I wanted to find the pressure at which PbTiO3 (P4mm) has a minimum direct gap of 2.827 eV (tolerance 0.050 eV), so I ran VASP with HSE06 at several settings. Before these calculations I had relaxed the crystal structures with PBEsol. Of all the settings, only 0, 5, 10 and 20 GPa are open to me for runs.

My first run, at 20 GPa, gave 2.610 eV.

The value from my first run was too low, and that run had used the last setting available in that direction. That left one side only, so I tried 10 GPa and got 2.817 eV. This meets the target of 2.827 eV within the tolerance, and I ended the search after two runs.